I wanted to know at which biaxial strain in the (100) plane the in-plane stress of Ba2HfS4 (I4/mmm) would come to -1.74 GPa, within 0.20 GPa. This was worked out with PET-MAD-S 1.6 calculations in UPET 0.3.1. Runs were possible only at the settings -1.5, -0.75, +0.75 and +1.5 %, so the calculations were limited to these values.

The first run, at +0.75 %, gave 0.97 GPa. At this point the value was too high. From physics, more stretching needs more tensile stress. Following this, -0.75 % was run next and gave -1.09 GPa. A linear estimate based on the last two runs gave about -1.22 %. The run at the nearest available setting, -1.5 %, gave -2.26 GPa. Although the target of -1.74 GPa fell between the results of -1.5 % and -0.75 %, neither of these neighbouring settings came within the tolerance, so the search found no setting. The nearest result was -2.26 GPa, obtained with -1.5 %. Linear interpolation placed the target at roughly -1.17 %.